Target: a density of 5.703 g/cm³ within 0.200 g/cm³, among 16 crystals that contain boron. Each candidate is calculated in turn with PBE in ABINIT. Candidates and their known mean atomic mass:

| candidate | structure | mean atomic mass (u) |
|---|---|---|
| Nb2BAs | P6_3/mmc | 67.89 |
| In3BN4 | P3m1 | 51.41 |
| Zr2TiB6 | R-3m | 32.80 |
| Zr2HfB6 | R-3m | 47.31 |
| BaRh2B2 | I4/mmm | 72.95 |
| GaIn2B3P3N3 | P31m | 38.89 |
| Ta2MoB6 | R-3m | 58.08 |
| SrSnB2O6 | R-3 | 32.39 |
| Ba3BPO7 | P6_3mc | 47.15 |
| OsB2 | P6_3/mmc | 70.62 |
| ZrAlIn2BO6 | R3m | 41.33 |
| B2PN | R3m | 16.65 |
| BAs | zinc blende | 42.87 |
| TaNbB2O8 | I-4m2 | 35.29 |
| BaGa2B2 | I4/mmm | 59.68 |
| YGa3B4O12 | R32 | 26.67 |

Earlier results for crystals that contain boron show that a higher mean atomic mass mostly goes with a higher density. This guides the choice of candidates. First candidate: Nb2BAs, 7.534 g/cm³. The result is too high, which points to a lower mean atomic mass. The next candidate is therefore Ta2MoB6, with a mean atomic mass of 58.08 u, and it gives 10.593 g/cm³. For Ta2MoB6 the value went the wrong way, so mean atomic mass is not the only factor. Continuing. Since the result lies above the target, we turn to a crystal with a lower mean atomic mass, namely YGa3B4O12 (26.67 u), which yields 4.477 g/cm³. A straight line through the last two results gives a mean atomic mass of about 32.97 u. The nearest candidate left, Zr2TiB6 with 32.80 u, gives 5.576 g/cm³. Close enough to 5.703 g/cm³, so this is the crystal sought.